Which of 14 crystals of three elements has a mean nearest-neighbour distance of 2.1315 Å, within 0.0300 Å? The mean nearest-neighbour distance is calculated with LAK in VASP 6.6.1, one candidate at a time. The candidates and their known mean atomic mass are as follows:

| candidate | structure | mean atomic mass (u) |
|---|---|---|
| GaAs3N4 | P-4m2 | 43.81 |
| TiVC2 | R-3m | 30.71 |
| Ir3Te5Se | Cm | 143.74 |
| HfPtSi | half-Heusler | 133.89 |
| Al2In3P5 | I-4m2 | 55.33 |
| In2AsN | P-4m2 | 79.64 |
| GaAlN2 | R-3m | 31.18 |
| Ti3TlN | Pm-3m | 72.40 |
| InAsN2 | P-4m2 | 54.44 |
| V2MoO8 | Cmm2 | 29.62 |
| In4As3P | R3m | 89.38 |
| TaNbAs4 | P2/m | 95.59 |
| In2SbAs | Cm | 106.58 |
| MgZn3O4 | Pmm2 | 35.56 |

In earlier results for crystals of three elements, mean atomic mass and mean nearest-neighbour distance mostly rise together, a higher mean atomic mass coming with a larger mean nearest-neighbour distance. The next candidate is chosen accordingly. Calculated first, In4As3P gives 2.6488 Å. The value is too high, so V2MoO8 is tried next for its lower mean atomic mass of 29.62 u. It gives 1.7383 Å. A linear estimate from the last two results points to a mean atomic mass of about 55.43 u. The nearest remaining candidate is Al2In3P5, at 55.33 u, which gives 2.4872 Å. The last two results, joined by a straight line, suggest a mean atomic mass of about 43.12 u. Among the rest, GaAs3N4 (43.81 u) is nearest. It gives 2.0087 Å. Through the last two results, a straight line meets the target near a mean atomic mass of 46.77 u. InAsN2, with 54.44 u, is closest of those left and gives 2.1305 Å. This is the crystal that was looked for, and the search ends.